### Screening crystals of space group P-6m2 that contain iodine for a target band gap

Goal: find a crystal among 12 crystals of space group P-6m2 that contain iodine with a band gap of 3.1 eV ± 0.1 eV. Each candidate gets its own PBE run in VASP 6.6.1.

Here is the volume per atom for each candidate, taken from earlier calculations.

<table>
<tr><th>candidate</th><th>volume per atom (Å³)</th></tr>
<tr><td>CsRbMg2I6</td><td>42.94</td></tr>
<tr><td>Sr2TlAsI2</td><td>39.04</td></tr>
<tr><td>Tl3ICl2</td><td>37.81</td></tr>
<tr><td>Ti2PI</td><td>18.89</td></tr>
<tr><td>Na4IN</td><td>25.53</td></tr>
<tr><td>K3ICl2</td><td>36.95</td></tr>
<tr><td>Ti4P2IBr</td><td>17.97</td></tr>
<tr><td>Mn2BiI</td><td>26.66</td></tr>
<tr><td>Ag3I2Br</td><td>28.37</td></tr>
<tr><td>Tl3I2Br</td><td>42.93</td></tr>
<tr><td>Cs3IBr2</td><td>53.62</td></tr>
<tr><td>Co2PI</td><td>15.99</td></tr>
</table>

The choice leans on earlier results for crystals of space group P-6m2 that contain iodine, where a larger volume per atom has mostly meant a larger band gap.

Ag3I2Br goes first and comes out at 0.6 eV. Too low. Going to a larger volume per atom, I picked Cs3IBr2 (53.62 Å³), which gives 3.7 eV. Too high. Going to a smaller volume per atom, I picked CsRbMg2I6 (42.94 Å³), which gives 3.1 eV. So this crystal is the one, and no further candidates need checking.